Locating the biaxial strain in the (001) plane at which Ba4ZrHf3S2O10 (P4mm) reaches a set band gap

Using VASP with PBE, we vary the biaxial strain in the (001) plane for Ba4ZrHf3S2O10 (P4mm) until its band gap comes to 2.44 eV, within 0.01 eV. Calculations can be done at -1, 0, +1 and +2 % only, which sets the resolution of the answer.

The first run, at 0 %, gives 2.31 eV. The first value is too low, and one point gives no direction. The run at −1 % returns 2.44 eV. The result is close enough to 2.44 eV, and no further runs are needed.